# How to find the strain along [001] under uniaxial stress that gives GeSe2 (I-42d) a wanted transverse strain

We want to find the strain along [001] under uniaxial stress at which GeSe2 (I-42d) has a transverse strain of 0.54 %, allowing 0.06 % either way. Each run is a calculation with HISS+SOC in the unnamed plane-wave code. Runs are available at -1, -0.5, +0.5 and +1 % and at no other settings.

A first calculation at +0.5 % yields -0.28 %. Our current value is too low. Because a crystal that is stretched in one direction usually shrinks across it, the next run uses -1 %, and the result is 0.55 %. This is within the tolerance of the target, so the search ends here after two runs. An interpolation between the runs puts the exact target of 0.54 % at about -0.982 %.